Which of 14 crystals of space group I-4m2 that contain gallium has an elastic constant C11 of 59 GPa, within 5 GPa? The elastic constant C11 is calculated with PET-OMat-S in UPET 0.3.1, one candidate at a time. For each candidate, the formation energy is already known from previous calculations:

| candidate | formation energy (eV/atom) |
|---|---|
| Cs2RbGa9 | -0.16 |
| GaIn2Bi3 | 0.04 |
| GaIn2SbAs2 | -0.18 |
| YAl2Ga4AsN8 | -0.56 |
| GaIn2P3 | -0.27 |
| CaGaCuP2 | -0.50 |
| AlGa2In2P5 | -0.37 |
| Ga2InAsP2 | -0.31 |
| Ga2BP3 | -0.23 |
| GaIn2Sb3 | -0.11 |
| AlGa2P2N | -0.34 |
| GaIn2As3 | -0.25 |
| Ga2InSbP2 | -0.22 |
| GaIn2Sb2As | -0.15 |

Earlier results for crystals of space group I-4m2 that contain gallium show that those with a higher formation energy mostly have a lower elastic constant C11, and this guides the choice among the candidates.

The first candidate is Ga2InSbP2, whose elastic constant C11 comes out as 108 GPa. The result exceeds the target, and the search turns to a higher formation energy. The choice is GaIn2Bi3, at 0.04 eV/atom, which yields 56 GPa. That matches the target of 59 GPa, so this crystal is the one being looked for.